# Search over the biaxial strain in the (0001) plane for a desired volume per atom of LiNbS3 (R3c)

This search looks for the biaxial strain in the (0001) plane that brings the volume per atom of LiNbS3 (R3c) to 19.73 Å³, with a tolerance of 0.02 Å³, using PBE calculations run in GPAW. The calculations are restricted to the following settings: 0, +0.5, +1 and +1.5 %.

The first run, at 0 %, gives 19.62 Å³. Because stretching a crystal usually gives it more volume, a result that is too low tells us which side of the range to try next. We therefore choose +1 % and obtain 19.86 Å³.

A straight line through the last two runs reaches the target at about +0.46 %. The nearest available setting is +0.5 %, which gives 19.74 Å³. The result is close enough to the target of 19.73 Å³, and the search stops after three runs.